Calculations with r2SCAN, carried out in VASP 6.6.1, are used to find the biaxial strain in the (110) plane at which KNbO3 (cubic perovskite) has a minimum direct gap of 2.55 eV, to within 0.01 eV. All calculations use structures relaxed beforehand with PBE. At settings other than -2.25, -1.5, -0.75 and 0 %, no runs could be done.

Starting at 0 %, one obtains 2.57 eV. The value from the first run is too high, and that run used the extreme setting. Accordingly, the search continues on the one remaining side with -0.75 %, which gives 2.55 eV. This lies within the tolerance, and the search ends after two runs.